Which share of Cs replaced by Rb gives CsBaI3 (Pnma) the wanted volume per atom

At which share of Cs replaced by Rb does the volume per atom of CsBaI3 (Pnma) reach 46.65 Å³, within 0.10 Å³? We answer this with PBEsol calculations in GPAW. Our setup supports runs at 25, 50, 75 and 100 % only.

The first run, at 25 %, gives 47.45 Å³. Because the first run already sits at an extreme setting and its value is too high, the search can only move in one direction. The next run takes 50 % and yields 46.70 Å³. The result matches the target of 46.65 Å³ within the tolerance, and the search stops after two runs.